## A search over films with (0001) faces that contain oxygen for a chosen electron affinity

We search 10 films with (0001) faces that contain oxygen for an electron affinity of 3.323 eV, allowing a deviation of 0.100 eV. The calculations, one candidate at a time, use r2SCAN in VASP 6.6.1.

Earlier calculations already give the mean nearest-neighbour distance for each candidate, as listed in the following table.

```
candidate     crystal structure    film  mean nearest-neighbour distance (Å)
LaOF(0001)                 R-3m   6.7 Å                               2.4248
ZnSnO3(0001)                R-3  18.7 Å                               2.0057
LuOF(0001)                 R-3m   6.2 Å                               2.2458
Fe2O3(0001)                R-3c   8.8 Å                               1.8732
Pr2O3(0001)               P-3m1   5.9 Å                               2.3741
SiO2(0001)               P3_221  12.7 Å                               1.5923
La2O3(0001)               P-3m1   6.0 Å                               2.4238
Ga2O3(0001)                R-3c   6.7 Å                               1.8651
LuInO3(0001)                R-3   9.8 Å                               2.1173
Sc2O3(0001)                R-3c   7.2 Å                               2.0337
```

Among films with (0001) faces that contain oxygen, earlier results show that the electron affinity is mostly smaller when the mean nearest-neighbour distance is larger, which gives us a sensible order in which to test the candidates. We begin the search with LaOF(0001), obtaining an electron affinity of 1.081 eV. That falls short of the target, so we move to ZnSnO3(0001), which has a smaller mean nearest-neighbour distance of 2.0057 Å. The calculation gives 4.646 eV. From the last two results, a linear estimate gives a mean nearest-neighbour distance of roughly 2.1612 Å. Among the candidates left, LuInO3(0001) is nearest with 2.1173 Å. The result is 1.307 eV. A straight line through the last two results puts the target at a mean nearest-neighbour distance of about 2.0499 Å. Of the candidates left, Sc2O3(0001) is closest, at 2.0337 Å. It gives 3.373 eV. This crystal is therefore the one we were looking for, and the search ends here.